Finding the pressure that gives La2AlRuO6 (P4/mmm) the wanted lattice parameter c

The aim here is to find the pressure at which La2AlRuO6 (P4/mmm) has a lattice parameter c of 7.80 Å, within 0.01 Å. The calculations use CHGNet 0.3.0 in the chgnet package. Keep in mind that results exist only at 0, 1.5, 3 and 4.5 GPa.

A first calculation at 0 GPa comes out at 7.83 Å.
The value so far is too high. Since pressure usually shortens the lattice parameters, the next setting to try is 1.5 GPa, which gives 7.80 Å.
This is close enough to the target of 7.80 Å, and the search ends after two runs.